# Crystal selection by band gap among crystals of three elements

Among 10 crystals of three elements, a crystal with a band gap of 2.371 eV (tolerance 0.100 eV) is sought. Each candidate is calculated separately with r2SCAN in GPAW.

The mean atomic mass of each candidate is already known and is listed below.

```
candidate  structure  mean atomic mass (u)
VAg3Se4        I-43m                  86.3
HfTiB4        P6/mmm                  44.9
FeSb2S4         Pnma                  61.1
InTlAs2        P-4m2                 117.3
MgBrF       P6_3/mmc                  41.1
TaNbO5        P2_1/m                  50.6
Zr2TiO6        P-3m1                  36.3
Zn6Sb3As        R-3m                  83.2
In3Sb2As        Imm2                 110.5
CuAu2Sn3          Cm                 135.6
```

For crystals of three elements, earlier results indicate that mean atomic mass and band gap mostly move in opposite directions: a higher mean atomic mass goes with a smaller band gap. This relation is used to select candidates. The first candidate is Zn6Sb3As. Its band gap is 0.000 eV. Below target. Selecting a lower mean atomic mass: Zr2TiO6, mean atomic mass 36.3 u, result 2.333 eV. This is the crystal that was looked for. No further candidates are examined.